The aim was to find the pressure at which the mean nearest-neighbour distance of TiSnPb2O6 (P4/mmm) reached 2.117 Å, within 0.001 Å. This was determined by calculations with PBEsol in VASP 6.6.1. Calculations could be carried out only at 0, 2, 4 and 6 GPa.

The search began at 0 GPa, where the calculation gave 2.131 Å. The result up to this point was too high. Because pressure usually brings the atoms closer together, the setting was changed to 4 GPa. This gave 2.117 Å. This lay within the tolerance, and no further settings were tried.